### Finding the biaxial strain in the (10-10) plane at which InP (wurtzite) attains a chosen minimum direct gap

Using LDA in GPAW with local orbitals, I searched for the biaxial strain in the (10-10) plane at which the calculated minimum direct gap of InP (wurtzite) equals 0.56 eV to within 0.01 eV. I took the crystal structures from earlier relaxations performed with HSE06. Calculations can be carried out only at the following settings: -2.4, -1.6, -0.8 and 0 %.

I began at -1.6 % and obtained 0.53 eV. With the result below the target and no direction yet known, I tried -2.4 % next, which gave 0.56 eV. This lies within the tolerance around the target of 0.56 eV, so I ended the search after two runs.